Finding a crystal with a target density among crystals that contain nickel

The task: among 15 crystals that contain nickel, find one with a density of 17.014 g/cm³, within 0.400 g/cm³. Each candidate takes an r2SCAN calculation in the unnamed code, run one after another. This table lists the known mean atomic mass of each candidate.

\begin{tabular}{lr}
\hline
candidate & mean atomic mass (u) \\
\hline
ZrHf5Ni3Pt3Ge6 (Pmm2) & 121 \\
Mg2ZnNiO4 (Pm) & 30 \\
FeCo3Ni3 (R3m) & 58 \\
Ba6Ni5Se15 (R32) & 89 \\
Ni4Ir4Si5Ge3 (Pm) & 85 \\
CaZn5CdNi5 (P3m1) & 64 \\
Co3Ni3Sn4Te2S2 (Cm) & 82 \\
Co2NiPt5 (I4/mmm) & 144 \\
Mn2Fe2Ni7Pt5 (P2) & 100 \\
NbAl2Ni (Heusler) & 51 \\
Fe2Ni4Pt3 (C2/m) & 104 \\
CaNiF3 (cubic perovskite) & 31 \\
Ni3IrSi4 (Pmc2\_1) & 60 \\
GaNiAs (half-Heusler) & 68 \\
CoNiRuSi6 (Imm2) & 43 \\
\hline
\end{tabular}

For crystals that contain nickel, earlier results suggest that the density is mostly higher when the mean atomic mass is higher. We let this guide the search.

The first candidate is NbAl2Ni, with a density of 5.961 g/cm³.

Since the value is too low, the next candidate has a higher mean atomic mass: Co2NiPt5 with 144 u, giving 17.117 g/cm³.

That is close enough to the target of 17.014 g/cm³, so this crystal is the answer.